We look for a crystal with a formation energy of -1.515 eV/atom, give or take 0.100 eV/atom, among 15 crystals of space group Cmmm. Each candidate is calculated in turn with r2SCAN in VASP.

The candidates and their mean nearest-neighbour distance, as known from earlier calculations, are these:

| candidate | mean nearest-neighbour distance (Å) |
|---|---|
| ZnHg3Te4 | 2.87 |
| Mg5ZnS6 | 2.57 |
| Lu3NbO7 | 2.07 |
| ZrSn2Pb3O9 | 2.18 |
| ZrGe3Sn2O9 | 2.03 |
| ScSbO4 | 2.00 |
| Al4RuMo | 2.63 |
| Hf3NbO8 | 2.17 |
| Al6Co2NiRu3 | 2.51 |
| Sr4MgZnN4 | 2.17 |
| Sc2AlInN4 | 2.17 |
| Ba3Ti2PbO9 | 2.15 |
| Ba3ZrTi2O9 | 2.16 |
| CsRbPt3S4 | 2.65 |
| NbAl3C4 | 2.14 |

In crystals of space group Cmmm, as earlier results show, the formation energy is mostly higher when the mean nearest-neighbour distance is larger. This served as our guide in the search.

For Ba3ZrTi2O9, the first candidate, the calculated formation energy is -3.510 eV/atom. Since the value is too low, the next choice is Mg5ZnS6, with a larger mean nearest-neighbour distance of 2.57 Å. Its result is -1.510 eV/atom. This crystal therefore meets the requirement, which completes the search after two runs.